Question: at which strain along [001] under uniaxial stress does the transverse strain of CsSnI3 (cubic perovskite) reach 0.19 %, within 0.02 %? Answered by calculations with PW91 in VASP. Given: calculations can be carried out at -1.6, -0.8, +0.8 and +1.6 % and at no intermediate or further setting.

First run, at -0.8 %: 0.10 %.

Result so far: too low. Known relation: a crystal that is stretched in one direction usually shrinks across it. Next setting accordingly: -1.6 %. Value: 0.20 %.

This is close enough to the target, and the search ends here after two runs.

Interpolation between the runs places exactly 0.19 % at about -1.520 %.